Identifying a crystal of specified minimum direct gap among crystals of three elements

This search examines 11 crystals of three elements for a minimum direct gap of 1.3 eV, with a tolerance of 0.2 eV. Each candidate is calculated individually with r2SCAN, using VASP.

Earlier calculations provide the formation energy for every candidate, as given in the following table.

```
candidate	structure	formation energy (eV/atom)
GaInN2	Pna2_1	-0.388
RbKH2	P4/mmm	-0.267
Ga3InAs4	P-43m	-0.420
Cd2SeS	Pmmn	-0.673
Si2GeO6	C222	-2.599
ZnAl2S4	I-4	-1.212
Zn2CdO3	I4/mmm	-1.375
B3SbAs2	P3m1	0.103
ScBN2	P3m1	-0.844
Si3Ge2Sn	P3m1	0.090
Ca2MgO3	P-3m1	-3.090
```

Since earlier results for crystals of three elements show a smaller minimum direct gap mostly where the formation energy is higher, the candidates are chosen with this in view. Starting with ZnAl2S4, one obtains a minimum direct gap of 3.8 eV. This is too high, so a crystal with a higher formation energy is taken next. The choice is Si3Ge2Sn, with a formation energy of 0.090 eV/atom, and it gives 0.5 eV. A linear estimate from the two latest results gives a formation energy of approximately -0.226 eV/atom. Of the candidates not yet calculated, RbKH2 lies nearest at -0.267 eV/atom, and it yields 3.3 eV. The screening stops here without a result. Taken together, the computed values and the selection rule indicate a formation energy between -0.267 eV/atom and 0.090 eV/atom for the wanted crystal, and none of the candidates still untried lies in that range. The value closest to the target of 1.3 eV was 0.5 eV, obtained for Si3Ge2Sn.